Locating the pressure at which Si3N4 (P31c) reached the desired density

Calculations with PBE in VASP were made to find at which pressure the density of Si3N4 (P31c) would come to 3.149 g/cm³, with a tolerance of 0.004 g/cm³. No settings other than 0, 1.5, 3 and 6 GPa could be used for the runs.

At 6 GPa, the first calculation yielded 3.199 g/cm³.

So far the result had been too high. It is known that pressure raises the density. The search therefore moved to 1.5 GPa, and this gave 3.138 g/cm³.

The last two runs, joined by a straight line, pointed to about 2.3 GPa. The next run was therefore made at 3 GPa, the nearest setting available, and gave 3.159 g/cm³.

Although the target of 3.149 g/cm³ lay between the results of the adjacent settings 1.5 GPa and 3 GPa, neither result fell within the tolerance. 3 GPa came closest, giving 3.159 g/cm³. Interpolating linearly between the two results, the target would have been reached at about 2.3 GPa.